**Adjusting strain along a shortest lattice vector under uniaxial stress to reach a set ionisation energy in BiSbTe2Se (single layer)**

The question was which strain along a shortest lattice vector under uniaxial stress gave BiSbTe2Se (single layer) an ionisation energy of 5.071 eV, within 0.020 eV. It was answered with calculations using PBE in GPAW. Structural relaxation had been done earlier with PBEsol, and those structures were used as input. Runs were possible only at the following settings: -3, -1.5, 0, +1.5 and +3 %.

Starting at 0 %, the calculated value was 5.098 eV. The result was too high. With only one point, the direction was unknown, so +1.5 % was tried next, and it gave 5.166 eV. The step had moved the value the wrong way. A run on the other side, at -1.5 %, gave 5.022 eV. The target of 5.071 eV fell between the results of -1.5 % and 0 %, two neighbouring settings, and neither result was within the tolerance. The search therefore ended without a match. Of the two, 0 % came closest, with 5.098 eV. Interpolating linearly between the two results gave an estimate of about -0.5 % for the target.